# On the thickness of a film with (010) faces required for a prescribed ionisation energy of Mg2SeS (Pmmn)

We determine the thickness of a film with (010) faces at which the ionisation energy of Mg2SeS (Pmmn) reaches 4.99 eV to within 0.01 eV, using PBEsol calculations performed with GPAW. In the present work, only the settings 5.3, 10.6, 16 and 21.3 Å were accessible to calculation.

The first run, at 5.3 Å, gives 5.32 eV. A result that is too high at the outermost setting leaves only one direction open. The subsequent run therefore used 16 Å, for which the value was 5.02 eV. The change was in the correct direction yet insufficient. Continuing to 21.3 Å yields 4.99 eV. This falls within the tolerance, and the search is accordingly concluded.